The pressure required for a given mean nearest-neighbour distance of GaIn5As3N3 (P3m1)

Calculations with MACE-MPA-0 in MACE 0.3.16 are used to find the pressure at which the mean nearest-neighbour distance of GaIn5As3N3 (P3m1) comes to 2.490 Å, allowing a deviation of 0.005 Å. Calculations can be performed only at the following settings: 0, 5, 10 and 20 GPa.

Starting at 0 GPa, one obtains 2.526 Å. The value obtained so far is too high. Since pressure usually brings the atoms closer together, the next run is made at 5 GPa, which gives 2.491 Å. The deviation from the target is within the tolerance, and the search ends here.